It is to be determined at which biaxial strain in the (0001) plane the density of CaMg2Sb2 (P-3m1) is 3.810 g/cm³, with a tolerance of 0.008 g/cm³. PBEsol calculations in VASP are used for this. For this question, results can be obtained at 0, +1, +2 and +3 % only.

A first run was made at 0 %, giving 3.959 g/cm³. With the value so far being too high, the search is moved towards +1 %, because stretching a crystal usually lowers its density. This run gives 3.907 g/cm³. The linear estimate based on the last two runs is about +2.9 %. Since +3 % is the nearest available setting, it was chosen, giving 3.808 g/cm³. The value is accepted, since it falls within the tolerance of the target. The search ends after three runs.